A screen of crystals of three elements for a chosen formation energy

The aim is to find, among 12 crystals of three elements, a crystal with a formation energy of 0.93 eV/atom, accepted within 0.10 eV/atom. Each candidate is calculated separately with PBEsol, using VASP 6.6.1.

The following table gives the mean atomic mass of every candidate, which is known in advance.

| candidate | structure | mean atomic mass (u) |
|---|---|---|
| Ti2SiO6 | C222 | 24.42 |
| GePb2C | Cm | 124.76 |
| LaGa2Co | Cmcm | 84.32 |
| AgReO4 | I4_1/a | 59.68 |
| Zn7HgTe8 | Pm | 104.94 |
| Co3Pd3Mo2 | Pmmm | 85.99 |
| TaSi3Ge4 | P-4m2 | 69.47 |
| V2Ni5Pd5 | Pmmm | 77.29 |
| TaNbSi | Ima2 | 100.65 |
| CrInO3 | Pnma | 42.96 |
| TaClF3 | cubic perovskite | 54.68 |
| ScVAl2 | Pmmm | 37.47 |

In earlier results for crystals of three elements, the formation energy mostly rises with the mean atomic mass, so that a higher mean atomic mass goes with a higher formation energy. The candidates are chosen accordingly.

The first crystal to be calculated is Ti2SiO6, and the result is -2.98 eV/atom. To bring the value up, the next candidate should have a higher mean atomic mass. The choice is GePb2C, at 124.76 u, which gives 0.93 eV/atom. This value matches 0.93 eV/atom within the tolerance, so this crystal is the one that was looked for.